For NiAsSe3 (C2/m), the biaxial strain in the (001) plane giving a density of 5.968 g/cm³ within 0.004 g/cm³ is located with rev-vdW-DF2 calculations in VASP. Calculations are available only at -3.6, -2.4, -1.2 and 0 %.

The calculation at 0 % comes first and gives 5.883 g/cm³. The current value is too low, and stretching a crystal usually lowers its density. Accordingly, -1.2 % is tried next and yields 5.894 g/cm³. The step was in the right direction but too short. Going further, to -2.4 %, gives 5.919 g/cm³.

Right direction, but not far enough. The next run, at -3.6 %, gives 5.969 g/cm³. The result matches the target of 5.968 g/cm³ within tolerance, and no further runs are needed. By interpolation, the value would be exactly 5.968 g/cm³ at about -3.58 %.